**A search for a target density of ZrHf3C4 (R-3m) by adjusting the strain along [0001] under uniaxial stress**

Calculations with PBE in Quantum ESPRESSO 7.5 are used to find the strain along [0001] under uniaxial stress at which ZrHf3C4 (R-3m) has a density of 11.12 g/cm³, to within 0.01 g/cm³. The choice is limited to -2.25, -1.5, -0.75 and 0 %, because runs were possible only at these settings.

The search begins at 0 %, and the result there is 11.02 g/cm³.

Up to this point the value was too low. It is known that stretching a crystal usually lowers its density, so the search moved to −1.5 % and obtained 11.12 g/cm³.

The result lies close enough to 11.12 g/cm³ to count as a match, and the search stopped here.